**On the pressure required for a chosen lattice parameter a in VMoS4 (P-6m2)**

This study identifies, by calculation, the pressure required for the lattice parameter a of VMoS4 (P-6m2) to equal 3.144 Å within 0.001 Å. All runs use rev-vdW-DF2 as implemented in VASP. No settings other than 0, 0.5, 1, 1.5 and 2 GPa were included in the calculations.

An initial run at 0 GPa yields 3.164 Å.
The present value is too high. Because pressure usually shortens the lattice parameters, the appropriate next setting is 0.5 GPa, and this yields 3.159 Å.
From a linear estimate through the last two points, the target should lie at roughly 2.00 GPa. At 2 GPa, the closest available setting, we obtain 3.144 Å.
The target of 3.144 Å is reached at 2 GPa, where the value is 3.144 Å. In total, three runs were needed.

The table below collects every run reported here, in the sequence in which it was performed.

\begin{tabular}{lr}
\hline
pressure (GPa) & a (Å) \\
\hline
0 & 3.164 \\
0.5 & 3.159 \\
2 & 3.144 \\
\hline
\end{tabular}